## Finding a target density among crystals of space group I4_1md

We search 9 crystals of space group I4_1md for a density of 8.4 g/cm³, within 0.3 g/cm³. Each candidate is calculated in turn with LDA in GPAW 26.7.0.

Each candidate is listed below with its known mean atomic mass.

```
candidate  mean atomic mass (u)
LaAlSi                       65
TiGeO4                       31
NbP                          62
TaAs                        128
NbN                          53
NbAs                         84
WAs                         129
Al2S3                        30
MoAs                         85
```

Among crystals of space group I4_1md, earlier results link a higher mean atomic mass to a higher density in most cases. This guides the search. The search begins with NbP, which gives a density of 6.7 g/cm³. The value falls short of the target. A higher mean atomic mass is called for. NbAs has 84 u and gives 8.3 g/cm³. This meets the target of 8.4 g/cm³, so the search ends here.